We search 15 crystals of space group R-3m for a maximum zone-centre phonon frequency without LO shift of 232 cm⁻¹, within 20 cm⁻¹. Each candidate is calculated in turn with LDA in the unnamed code.

Earlier calculations provide the volume per atom for each candidate, as listed in the table.

| candidate | volume per atom (Å³) |
|---|---|
| LaCuO2 | 17.2 |
| HgPbS2 | 22.1 |
| ScAlN2 | 9.5 |
| Y2ScGaN4 | 12.0 |
| YTaC2 | 12.6 |
| MnNiS2 | 13.1 |
| Zr5Si2C3 | 15.0 |
| TiCu | 13.2 |
| HfWC2 | 10.9 |
| TiWC2 | 9.8 |
| Tl4C3 | 18.3 |
| Cu4Pt | 11.9 |
| Y2ScInN4 | 12.7 |
| CdPbTe2 | 29.1 |
| Sc4C3 | 15.2 |

In earlier results for crystals of space group R-3m, the volume per atom and the maximum zone-centre phonon frequency without LO shift mostly move in opposite directions. A larger volume per atom thus points to a lower maximum zone-centre phonon frequency without LO shift. This guides the choice.

For TiWC2, the first candidate, the maximum zone-centre phonon frequency without LO shift is 734 cm⁻¹.

Since the result is too high, Tl4C3 comes next. Its volume per atom of 18.3 Å³ is larger. The calculation gives 454 cm⁻¹.

The result is too high. We turn to a larger volume per atom and choose HgPbS2 (22.1 Å³). It yields 242 cm⁻¹.

This meets the target of 232 cm⁻¹, so the search ends here.